For Ge4Se3S (Pm), we want a minimum direct gap of 1.528 eV (within 0.030 eV) and ask which biaxial strain in the (001) plane gives it. Calculations with HSE06@PBE in GPAW 26.7.0 were used to find out. The structures we used were relaxed beforehand with a different method, rev-vdW-DF2. Our choice was restricted to the settings we could actually run, which were -2.4, -1.6, -0.8 and 0 %.

We started at 0 % and got 1.593 eV. The value from the first run, at the extreme setting, was too high. With only one direction left to go, we moved on to -0.8 %. This run gave 1.452 eV. We could not find a setting that hits 1.528 eV within the tolerance. It sits between the results of the neighbouring settings -0.8 % and 0 %. Of these, 0 % comes closest with 1.593 eV. Drawing a straight line between them suggests the target would be reached at about -0.37 %.